Goal: find, among 12 crystals of space group P-6m2, a crystal whose shear modulus is 69.7 GPa give or take 2.0 GPa. Method: PBEsol, code: VASP 6.6.1, one crystal per run.

From earlier calculations we already know the volume per atom of every candidate. Here they are:

```
candidate,volume per atom (Å³)
BaAlGe,27.49
KSr2AsBr2,33.25
MgTiIn2N4,13.19
BaAlSi,26.87
BaAlPb,32.48
ScV2BrN2,12.66
ScGaCu2O4,11.79
RbBa2PCl2,34.73
BaAlSn,31.21
Al2CuAgO4,10.44
Ca3Te2Se,29.55
NbVN2,9.56
```

Earlier results tell us that for crystals of space group P-6m2, the shear modulus is mostly lower when the volume per atom is larger. That guides the choice here.

1. The first candidate is Ca3Te2Se. Its shear modulus comes out as 24.8 GPa.
2. Below target, so we go to BaAlSi, whose volume per atom is smaller at 26.87 Å³. Result: 39.0 GPa.
3. That is too low, so next we take a crystal with a smaller volume per atom: ScV2BrN2, whose volume per atom is 12.66 Å³. It gives 70.4 GPa.

This is close enough to the target of 69.7 GPa, and the search ends with this crystal after three runs.